Sought here is the biaxial strain in the (0001) plane at which SiC (P3m1) attains a minimum direct gap of 2.129 eV, within 0.010 eV, as calculated with PBE in VASP. Only the following settings are available for the runs: -1.5, -0.75, 0, +0.75 and +1.5 %.

With the first setting, 0 %, the value is 2.291 eV. The result exceeds the target. To find which way to move, a second run is made at -0.75 %, with 2.214 eV. According to a straight line through the last two runs, about -1.58 % should meet the target. The run at -1.5 %, the closest setting, gives 2.128 eV. That is close enough to 2.129 eV, so the search stops after three runs.